### Biaxial strain in the (001) plane needed for the target maximum zone-centre phonon frequency without LO shift of TiSiO4 (F-43m)

The task is to find the biaxial strain in the (001) plane giving TiSiO4 (F-43m) a maximum zone-centre phonon frequency without LO shift of 1059.8 cm⁻¹, to within 1.0 cm⁻¹. Runs are done with PBE in VASP 6.6.1. At present, runs can be done only at -1.5, -0.75, 0, +0.75 and +1.5 %.

At 0 %, the first run gives 1053.4 cm⁻¹. The value is too low. With one run the direction is unknown, so we try -1.5 %, which gives 1065.2 cm⁻¹. The last two runs, joined by a straight line, point to about -0.81 %. The nearest setting available is -0.75 %, which gives 1059.4 cm⁻¹. That lies within tolerance of the target of 1059.8 cm⁻¹. The search ends after three runs.

Each run from this report appears below in the sequence in which it was made.

| strain (%) | max. phonon at Γ, no LO shift (cm⁻¹) |
|---|---|
| 0 | 1053.4 |
| -1.5 | 1065.2 |
| -0.75 | 1059.4 |